We want the pressure at which TiNbMo2N4 (Cm) has a lattice parameter a of 10.3968 Å, to within 0.0030 Å. The runs below use PBE in SIESTA. Keep in mind that the calculations are available at 0, 1.5, 3 and 4.5 GPa and at no other settings.

Run 1 is at 0 GPa and yields 10.4353 Å. At this point the result is too high. It is known that pressure usually shortens the lattice parameters. Following that, the next run uses 1.5 GPa, and the value there is 10.4158 Å. A straight line through the last two runs reaches the target at about 3.0 GPa. The nearest available setting is 3 GPa, which gives 10.3981 Å. This is acceptably close to the target of 10.3968 Å, so the search is complete.